# Locating a desired band gap among crystals that contain yttrium

To find a crystal among 14 crystals that contain yttrium with a band gap of 2.77 eV to within 0.30 eV, sequential WC calculations were carried out in FLEUR. The geometries were taken from an earlier relaxation with PBEsol.

The following table contains the mean atomic mass of all candidates, which was known in advance.

```
candidate           mean atomic mass (u)
YRe2SiC (Cmcm)                       100
YSc2Ga2N5 (R-3m)                      39
YSc2In2N5 (Imm2)                      48
Y2ScGaN4 (C2/m)                       44
LiYF4 (I4_1/a)                        29
YSc3In2P3N3 (C2/m)                    49
YSc3In3N7 (R3m)                       48
YInO3 (R3c)                           50
YScAl2N4 (R-3m)                       30
LaYCF (R3m)                           65
GdYPt2Bi2 (R3m)                      176
YScF6 (Fm-3m)                         31
YTiSn (P4/nmm)                        85
Y2MgGeO6 (P4/mmm)                     37
```

The selection relied on a trend observed earlier for crystals that contain yttrium: where the mean atomic mass was higher, the band gap was mostly smaller. The first candidate was GdYPt2Bi2, with a calculated band gap of 0.00 eV. To raise the result, we selected YRe2SiC, whose mean atomic mass of 100 u was lower, and obtained 0.00 eV. The result fell short of the target, so a candidate with a lower mean atomic mass was calculated next. For LaYCF, with 65 u, the result was 0.00 eV. This result was too low, so a crystal with a lower mean atomic mass was taken next: LiYF4, with 29 u, gave 8.08 eV. From a straight line through the two latest results, the target was expected near a mean atomic mass of 53 u. We therefore calculated YInO3, with 50 u, and obtained 2.66 eV. This crystal was accordingly the one sought, and no further candidates were examined after five runs.